## Searching crystals that contain zinc for a target band gap

The search covers 11 crystals that contain zinc. The goal is a band gap of 2.8 eV, within 0.1 eV. One by one, candidates get an r2SCAN calculation in VASP. A separate method, PBE, was used earlier to relax the crystal structures. The mean atomic mass of every candidate is already known. The table lists it.

| candidate | structure | mean atomic mass (u) |
|---|---|---|
| Zn4SiGeSn2N8 | P1 | 44.5 |
| YZnPb | Imma | 120.5 |
| ZnSnSb2 | I-42d | 106.9 |
| ZnO | Pm-3n | 40.7 |
| Zn2Al2O5 | P6_3/mmc | 29.4 |
| ZnNi | R-3m | 62.0 |
| Mg3ZnO4 | Pm-3m | 25.3 |
| ZnGa2 | P4/mmm | 68.3 |
| ZnCdTeSe | Pmm2 | 96.1 |
| Zn3CdTe2Se2 | P-4m2 | 90.2 |
| Zn3TeSeS | Imm2 | 72.5 |

For crystals that contain zinc, earlier results point one way. When the mean atomic mass is higher, the band gap is mostly smaller. That helps decide which candidate to try.

1. ZnCdTeSe comes first. It gives 0.9 eV.
2. To bring the value up, we need a lower mean atomic mass. Zn2Al2O5 has 29.4 u and gives 2.5 eV.
3. That falls short. Next is Mg3ZnO4, whose mean atomic mass is lower at 25.3 u. The calculation yields 2.8 eV.

The search ends with Mg3ZnO4. Its value of 2.8 eV matches the target of 2.8 eV.